At which pressure does the Poisson's ratio of Ti (P6/mmm) reach 0.307, within 0.002? You answer this with PET-OMAD-S calculations in UPET. You can run the calculation only at 0, 3, 6 and 12 GPa.

The first run, at 0 GPa, gives 0.283. The first value is too low, and the setting behind it already lies at the edge of the range. The remaining candidates all lie on one side, and 3 GPa comes next. It yields 0.300.

Still short of the target, you push on to 6 GPa. The result is 0.308. That meets the target within the tolerance. The search ends here, after three runs. If you interpolate between the runs, you get about 5.62 GPa for exactly 0.307.